For Ga2In2SbAs3 (Cm), the thickness of a film with (010) faces giving an ionisation energy of 5.072 eV within 0.010 eV is sought by calculation (r2SCAN, VASP 6.6.1). Only the following settings are open for runs: 4.2, 6.3, 8.4 and 10.6 Å.

Run 1, at 10.6 Å, gives 4.980 eV. The starting setting was the end of the available range, and its value was too low. The search can move in one direction only. Next: 8.4 Å, giving 5.071 eV. That meets the target 5.072 eV within tolerance. Search stopped after two runs.